Finding the pressure at which MnMoN2 (P-6m2) reaches a target lattice parameter a

We search for the pressure at which the lattice parameter a of MnMoN2 (P-6m2) equals 2.847 Å within 0.002 Å, using SevenNet-l3i5 in SevenNet 0.13.0. Runs can only be done at 0, 3, 6, 9 and 12 GPa. Nothing in between is available.

At 3 GPa, the first calculation yields 2.854 Å. We know that pressure usually shortens the lattice parameters. With the value so far too high, the next setting to try is 9 GPa. It gives 2.838 Å. The linear estimate from the last two runs puts the target near 5.6 GPa. We run at 6 GPa, the closest setting, and obtain 2.846 Å. That is close enough to the target of 2.847 Å, so the search stops here after three runs.

All runs from this section appear below in the order of calculation.

| pressure (GPa) | a (Å) |
|---|---|
| 3 | 2.854 |
| 9 | 2.838 |
| 6 | 2.846 |